### Target band gap: a search over crystals that contain cadmium

The aim is to find, among 13 crystals that contain cadmium, one with a band gap of 1.279 eV (tolerance 0.090 eV). Each candidate is calculated in turn with LDA in SIESTA 5.4.2. From earlier calculations, the candidates have the following formation energies:

| candidate | structure | formation energy (eV/atom) |
|---|---|---|
| Mg2Cd2TeSeS2 | Amm2 | -0.898 |
| Cd4TeSeS2 | I-42m | -0.531 |
| Mg3CdTe3Se | Pmm2 | -0.768 |
| Cd2SeS | Amm2 | -0.443 |
| ZnCd2Se3 | P3m1 | -0.483 |
| MgCd2TeSe2 | Cmc2_1 | -0.640 |
| Zn2Cd4SeS5 | P3m1 | -0.698 |
| Cd2HgF6 | Immm | -2.218 |
| MgCdWMoO8 | P2 | -2.428 |
| Cd5HgTe6 | P3m1 | -0.199 |
| Cd3Te2Se | Cm | -0.365 |
| Cs2CdPbF6 | Fm-3m | -2.786 |
| ZnCdSiO4 | Imma | -2.058 |

For crystals that contain cadmium, earlier results mostly pair a higher formation energy with a smaller band gap, and this guides the search.

1. First up is Cd2HgF6: 2.058 eV.
2. Too high. Next is ZnCdSiO4, with the higher formation energy of -2.058 eV/atom, giving 1.301 eV.

This lies close enough to the target of 1.279 eV, which makes this crystal the answer.